Selecting from films that contain phosphorus by ionisation energy

Which of the 12 films that contain phosphorus reaches an ionisation energy of 5.224 eV, within 0.040 eV, follows from calculations with PBE in ABINIT 10.8.3, run for one candidate at a time.

The table below lists the band gap for each candidate, taken from earlier calculations.

| candidate | crystal structure | film | band gap (eV) |
|---|---|---|---|
| AlB2AsP2(11-20) | P3m1 | 7.0 Å | 0.8 |
| AlGa4P5(100) | I-4m2 | 7.8 Å | 1.3 |
| AlGa3AsP3(010) | Cm | 9.8 Å | 1.0 |
| BP(110) | zinc blende | 11.3 Å | 0.2 |
| In3SbP2(010) | Imm2 | 13.1 Å | 0.4 |
| Ga3SbP2(010) | Imm2 | 12.2 Å | 0.5 |
| LiPN2(110) | I-42d | 6.4 Å | 3.0 |
| In2AsP(11-20) | P3m1 | 4.3 Å | 1.9 |
| Al2Ga3As3P2(11-20) | R3m | 4.0 Å | 1.8 |
| AlGa3As2P2(010) | Cm | 9.9 Å | 0.9 |
| InBP2(11-20) | R3m | 7.4 Å | 0.6 |
| K3P(0001) | P6_3/mmc | 15.2 Å | 0.2 |

Among films that contain phosphorus, a larger band gap mostly goes with a higher ionisation energy, according to earlier results. The search uses this to choose candidates.

1. The search starts with AlGa3AsP3(010), whose ionisation energy comes out at 5.324 eV.
2. That is too high, so the next candidate has a smaller band gap: AlGa3As2P2(010), with a band gap of 0.9 eV. It gives 5.198 eV.

The search ends here, after two runs, with this crystal as the answer.